Exercise: find the share of Se replaced by S for which the volume per atom of SbSeI (Pnma) equals 31.1 Å³ to within 0.1 Å³. We use PBE+D3, as implemented in SIESTA. The calculations are limited to the settings 0, 25, 50, 75 and 100 %.

At 50 %, the calculation gives 31.6 Å³. That is too high. A single point does not show the trend. A run at 75 % gives 31.1 Å³. The tolerance is met. The search took two runs.